## Ca2MgGe2Pb (P-4m2): strain normal to the plane against biaxial strain in the (110) plane

The target is a strain normal to the plane of 0.672 % for Ca2MgGe2Pb (P-4m2), within 0.100 %. The setting to vary is the biaxial strain in the (110) plane. Each run uses PBE in the unnamed code. The available settings are -2.4, -1.2, +1.2 and +2.4 %, and no others.

At +1.2 %, the first run gives -0.617 %.

At this point the value is too low. The next setting follows from a known fact: a crystal that is stretched in a plane usually gets thinner across it. So we take -1.2 %. This gives 0.652 %.

Result: -1.2 % gives 0.652 %. This is close enough to 0.672 %. In total, two runs were made.